Question: at which biaxial strain in the (001) plane does the strain normal to the plane of LaRh2As2 (P4/nmm) reach 1.7 %, within 0.2 %? Calculations with r2SCAN in GPAW answer it. Only the settings -1.5, -0.75, +0.75 and +1.5 % are available for runs.

First run: −0.75 %, giving 0.8 %. −1.5 % is chosen next, because the value is too low and a crystal that is stretched in a plane usually gets thinner across it. It gives 1.7 %. This matches the target of 1.7 % within the tolerance, so the search ends after two runs.